The change in volume per atom of Sn3PbS4 (R-3m) depends on the pressure. Using PBE in VASP 6.6.1, we search for the setting that brings it to −2.6 %, within 0.3 %. The setup permits calculations at 1.5, 3, 4.5 and 6 GPa, and no other values can be chosen.

At 6 GPa, the calculation yields −8.9 %. An extreme setting was tried first. Its result falls short of the target, which leaves settings on one side only. Next: 4.5 GPa, with −7.0 %. A linear estimate from the last two runs places the target near 1.0 GPa. We therefore run at 1.5 GPa, the closest setting available, and obtain −2.6 %. With this value the target of −2.6 % is met within the tolerance, and the search is finished.

The runs described in this section are listed below in chronological order.

```
pressure (GPa)  change in volume (%)
6                               −8.9
4.5                             −7.0
1.5                             −2.6
```